This section searches 11 crystals that contain yttrium for a crystal with a shear modulus of 35.3 GPa, to within 2.0 GPa. Each candidate in turn is calculated in UPET 0.3.1 with PET-OMat-S. As a starting point, the mean nearest-neighbour distance of each candidate is taken from earlier calculations and shown in the table.

```
candidate	mean nearest-neighbour distance (Å)
LuY2Cd3 (P-3m1)	3.203
Y3BePS4 (P-43m)	2.384
YSb (NiAs type)	3.140
Na5YSe2S2 (P2_1)	2.763
YSc6N7 (R-3m)	2.281
Na3YMgSe4 (P-43m)	2.760
Y2Ni2Ge (Immm)	2.653
Y2AlGaCo8 (Cmmm)	2.488
YMn2Sb2 (P-3m1)	2.786
CaYFe2O5 (P4/mmm)	2.109
YCd4PO4 (P4/mmm)	2.347
```

In the search that follows, one guide is the trend seen earlier for crystals that contain yttrium: where the mean nearest-neighbour distance is larger, the shear modulus is mostly lower.

1. Calculated first, YSc6N7 has a shear modulus of 143.2 GPa.
2. Above the target as it is, this result calls for a crystal with a larger mean nearest-neighbour distance. The choice falls on LuY2Cd3, with 3.203 Å, which gives 27.1 GPa.
3. A linear estimate from the two latest results places the target near a mean nearest-neighbour distance of 3.138 Å. Among the remaining candidates, YSb (3.140 Å) is closest, and its result is 34.8 GPa.

Since this falls within the tolerance, the search is complete and this crystal is the answer.